### Tuning the band gap of CdTe (wurtzite) by thickness of a film with (10-10) faces

At which thickness of a film with (10-10) faces does the band gap of CdTe (wurtzite) come to 1.51 eV, within 0.04 eV? We answer this with calculations using PW91 in SIESTA. We took the crystal structures as relaxed beforehand with PBE. The settings available for the runs were 4, 8.1, 12.1 and 16.2 Å, and no others.

The search begins at 16.2 Å, with a result of 1.16 eV. Our first run used the outermost setting there is, and the value it gave is too low. That leaves just one side to explore, so we move on to 12.1 Å, which yields 1.30 eV.

The step helped but fell short, so we push on to 8.1 Å. The result is 1.50 eV. The result is within the tolerance, so the search is complete after three runs in total.

All of the runs described above are gathered in the table that follows, in the order they were made.

```
thickness (Å)  band gap (eV)
16.2                    1.16
12.1                    1.30
8.1                     1.50
```